Goal: a density of 6.7 g/cm³, to within 0.3 g/cm³. The candidates are 14 crystals that contain nitrogen. PET-OMAD-S calculations in UPET are run for one at a time. Known beforehand is the mean atomic mass of each candidate:

```
candidate	mean atomic mass (u)
Sc5GaN6 (P2/m)	32
ZrHfN (Pmn2_1)	95
Y2ScInN4 (R-3m)	49
NbN (I4_1md)	53
AlIn3N4 (P3m1)	53
La2Sc2Ga2InN7 (Imm2)	51
AlB2N3 (R32)	15
HfTiNbN3 (P-3m1)	60
AlGa4SbN6 (P3m1)	43
Li3TlH8N4 (I-4)	18
Nb2CN (Fd-3m)	53
AlB2N3 (Cmc2_1)	15
Pt2AsN3 (P2_1)	85
GaIn2N3 (Cmc2_1)	57
```

For crystals that contain nitrogen, earlier results help. When the mean atomic mass is higher, the density is mostly higher as well. The choice follows this trend.

1. Candidate one is HfTiNbN3. Its calculated density is 9.6 g/cm³.
2. Too high. We move to a lower mean atomic mass and pick Sc5GaN6 (32 u). The result is 4.8 g/cm³.
3. A straight line through the last two results puts the target at a mean atomic mass of about 43 u. Of those left, AlGa4SbN6 comes nearest, at 43 u. It gives 5.8 g/cm³.
4. Below target, so the search turns to a higher mean atomic mass. La2Sc2Ga2InN7 has 51 u and gives 6.6 g/cm³.

That is close enough to 6.7 g/cm³. The search ends after four runs.